Finding the biaxial strain in the (010) plane that gives SnGeSiC (Pm) a chosen density

We want to find the biaxial strain in the (010) plane at which SnGeSiC (Pm) has a density of 5.34 g/cm³, within 0.01 g/cm³. To find it, we use calculations with PBEsol, carried out in GPAW. Calculations are available only at the following settings: -1.5, -1, -0.5 and 0 %.

The first run, at 0 %, gives 5.30 g/cm³. The value so far is too low. Since stretching a crystal usually lowers its density, the next setting should lie on the side this indicates, so we try −0.5 %. It gives 5.34 g/cm³. The result lies within the tolerance, so no further runs are needed.